The task is to find which of 12 point defects in crystals that contain zirconium reaches a change in volume per atom of 2.6 % ±0.2 %. Candidates are run one by one with PBE+D3(BJ) in VASP.

Previous calculations provide the distance to the site's neighbours for each candidate, listed below.

```
candidate,crystal structure,defect,mean distance to neighbours (Å)
ZrSnS4,P2/m,"Te-doped, cell of 24 atoms",2.9428
ZrTiCl6,P-31m,5.56% Se,2.4855
ZrMoTeS3,P3m1,5.56% I,2.7869
ZrHfSe4,P2_1/m,12.5% P,2.5622
ZrS2,CdI2 type,"As-doped, cell of 27 atoms",2.6984
ZrCl4,P2/c,"I-doped, cell of 30 atoms",2.9250
ZrSnSe4,P2/m,"In-doped, cell of 24 atoms",2.7807
ZrHf3Te3Se5,Pm,"I-doped, cell of 24 atoms",2.9559
ZrHf2Se6,P-3m1,"Ta-doped, cell of 36 atoms",2.6151
ZrHf3Se3S5,Pm,"I-doped, cell of 24 atoms",2.9300
Zr2TeS3,P3m1,"8.33% P, +3% biaxial strain in the (0001) plane",2.4724
ZrTiS4,P-3m1,"25% As, +1% biaxial strain in the (0001) plane",2.6335
```

The choice uses a trend from earlier results for point defects in crystals that contain zirconium: where the distance to the site's neighbours is larger, the change in volume per atom is mostly larger too. First candidate ZrMoTeS3 with 5.56% I, result 2.0 %. As the value fell short of the target, I-doped ZrCl4, whose distance to the site's neighbours is larger at 2.9250 Å, was calculated next and gave 2.7 %. It matches 2.6 %, which ends the search after two runs.